For InN (zinc blende), the task is to find the biaxial strain in the (001) plane at which the mean nearest-neighbour distance comes to 2.176 Å, give or take 0.001 Å. The runs were done with PET-OMat-S in UPET. Keep in mind that we can only run the calculations at -3, -2, -1 and 0 %, so the answer has to be one of those settings.

At 0 %, the starting point, the result is 2.187 Å.

The current result is too high, and stretching a crystal usually moves its atoms apart. Putting those two together, the next setting to try was -1 %. It gave 2.181 Å.

Drawing a straight line through the last two results puts the target at roughly -1.8 %. The closest setting I could use is -2 %, and it gives 2.176 Å.

This is close enough to the target of 2.176 Å, and the search ends after three runs.

If it helps, this table lists each run from the first to the last.

| strain (%) | mean nearest-neighbour distance (Å) |
|---|---|
| 0 | 2.187 |
| -1 | 2.181 |
| -2 | 2.176 |